The question is at which strain along [0001] under uniaxial stress the volume per atom of TiAl10W (P312) reaches 15.229 Å³, to within 0.009 Å³. Calculations with UPET at the PET-OMAD-S level are used to answer it. Calculations are, however, available only at -3, -2, -1 and 0 %, so the answer must be drawn from these settings alone.

A first calculation at 0 % produces 15.414 Å³.

It is known that stretching a crystal usually gives it more volume. As the result obtained so far is too high, the search moves accordingly to -1 %, where the value is 15.349 Å³.

A linear estimate from the last two points places the target near -2.8 %, so the next run is at -3 %, the closest setting available. It gives 15.232 Å³.

The target of 15.229 Å³ is thereby met to within the tolerance, and the search stops here.